Suppose we want a crystal with a net spin moment per atom of 1.001 μB, give or take 0.070 μB, among 12 crystals that contain manganese. We calculate the net spin moment per atom of the candidates one by one with r2SCAN+rVV10, using VASP. Keep in mind that a different method, PBEsol, was used to relax the crystal structures before these calculations were done.

The following table gives, for each candidate, the density of states near the Fermi level found in earlier calculations.

| candidate | DOS within 0.2 eV of the Fermi level (states/eV per atom) |
|---|---|
| LaMnPS (P4/nmm) | 0.35 |
| K2LiMnF6 (Fm-3m) | 0.45 |
| MnFeNi3Pt3 (P-4m2) | 0.46 |
| LaMnSi2 (Cmcm) | 0.31 |
| MnSi (P2_13) | 0.41 |
| MnAlFe2 (Heusler) | 1.11 |
| MnCo3 (P4/mmm) | 0.76 |
| MnCo7 (P4/mmm) | 0.86 |
| MnFeNi (I4mm) | 0.73 |
| MnFe4 (Fmmm) | 0.64 |
| MnFe2NiGe2 (P3m1) | 0.52 |
| MnPd2Sb (Heusler) | 0.33 |

A useful guide here comes from earlier results for crystals that contain manganese. In these, a higher density of states near the Fermi level is mostly found together with a larger net spin moment per atom, and we chose candidates accordingly. We start with MnCo7. Its net spin moment per atom is 2.029 μB. That is too high. The next candidate should have a lower density of states near the Fermi level, so we choose MnFeNi3Pt3, with 0.46 states/eV per atom, and obtain 1.298 μB. Since we are above the target, we look for a lower density of states near the Fermi level. For LaMnPS it is 0.35 states/eV per atom, and the result is 0.475 μB. A straight line through the last two results puts the target at a density of states near the Fermi level of about 0.42 states/eV per atom. Of the candidates left, MnSi comes nearest, with 0.41 states/eV per atom, and it gives 0.970 μB. With this result the crystal meets the requirement, and the search stops.